## Tuning the mean nearest-neighbour distance of ZnAu (CsCl type) by shear strain between [001] and [110]

Goal: a mean nearest-neighbour distance of 2.6647 Å for ZnAu (CsCl type), within 0.0030 Å, by choice of shear strain between [001] and [110]. The runs are done with PBE+D4 in CP2K. The choice of settings is limited to 0, +1.5, +3 and +4.5 %.

At 0 %, the first calculation yields 2.7229 Å. The first result, taken at an end of the range, was too high. This leaves only one direction open. Running with +1.5 % gives 2.7037 Å. From the last two runs, a linear estimate gives roughly +4.5 %. The nearest setting is +4.5 %, with a result of 2.6653 Å. The deviation from the target of 2.6647 Å is within the tolerance, so no further runs are needed.